We search 9 crystals of space group C2/m that contain nickel for one with a degree of spin polarisation near the Fermi level of 75.6 % to within 3.0 %, running LDA calculations in FLEUR MaX-R8.1 one candidate at a time. Before these calculations, all structures had been relaxed with PBEsol. The candidates and their mean atomic mass, which is known in advance, are as follows.

| candidate | mean atomic mass (u) |
|---|---|
| FeCo2Ni3 | 58.3 |
| Ni2Cu2Ru | 69.1 |
| CoNi5 | 58.7 |
| Co3NiIr2 | 103.3 |
| Co5NiIr2 | 92.2 |
| CoNiCu | 60.4 |
| CoNi6 | 58.7 |
| Fe3Ni2Pd | 65.2 |
| Co2NiPt3 | 127.0 |

For crystals of space group C2/m that contain nickel, earlier results suggest a simple guide: a higher mean atomic mass usually comes with a lower degree of spin polarisation near the Fermi level.

For CoNiCu, the first candidate, we obtain 63.3 %. We need to go up, so we try a lower mean atomic mass: CoNi5 at 58.7 u, which gives 74.8 %. That matches the target of 75.6 %, so this is the crystal we were looking for, found after two runs.